The volume per atom of CuAg4AuSn4 (Pm) as a function of the biaxial strain in the (100) plane

The aim here is to find the biaxial strain in the (100) plane at which CuAg4AuSn4 (Pm) has a volume per atom of 20.761 Å³, to within 0.006 Å³, using PBEsol in VASP. The calculations are limited to a fixed set of settings, namely -0.5, 0, +0.5 and +1 %.

At 0 %, the starting point, the result is 20.667 Å³. It is well established that stretching a crystal usually gives it more volume. With the current value too low, the sensible next choice is +1 %, and it yields 20.763 Å³.

That is within the tolerance, so the search stops here. Between the runs, an interpolation suggests that 20.761 Å³ is reached exactly at about +0.979 %.